### Crystals of space group Cm with a chosen minimum optical phonon frequency

Which of these 13 crystals of space group Cm has a minimum optical phonon frequency of 99 cm⁻¹, within 3 cm⁻¹? The minimum optical phonon frequency is calculated with PET-OMat-S in UPET 0.3.1, one candidate at a time. Here are the candidates together with their bulk modulus, as found in earlier calculations.

| candidate | bulk modulus (GPa) |
|---|---|
| Zr3HfTi2N6 | 239.39 |
| Ga3In3As4P2 | 55.34 |
| NbW3Si7Ge | 196.50 |
| AlIn4AuAs5P | 54.79 |
| AlGa4InAs6 | 58.86 |
| In4SbAs2P | 46.07 |
| Y2Sc3InP6 | 85.23 |
| YScAlN3 | 160.22 |
| HfW2SnN4O4 | 190.42 |
| Al2In6PN7 | 114.53 |
| Si10GeC | 90.38 |
| Si6Sn5C | 37.63 |
| TaNb2AsP2 | 183.21 |

Among crystals of space group Cm, a higher bulk modulus has mostly gone with a higher minimum optical phonon frequency in earlier results. That is a useful guide for picking the next candidate.

A first calculation for AlIn4AuAs5P yields a minimum optical phonon frequency of 38 cm⁻¹. Too low. Moving to a higher bulk modulus, the next choice is HfW2SnN4O4 (190.42 GPa), which yields 55 cm⁻¹. The value falls short, so the search turns to Zr3HfTi2N6, whose bulk modulus is higher at 239.39 GPa. Its result is 112 cm⁻¹. Too high. Moving to a lower bulk modulus, the next choice is NbW3Si7Ge (196.50 GPa), which yields 98 cm⁻¹. The result falls within the tolerance, so this crystal is the answer and no more candidates need checking.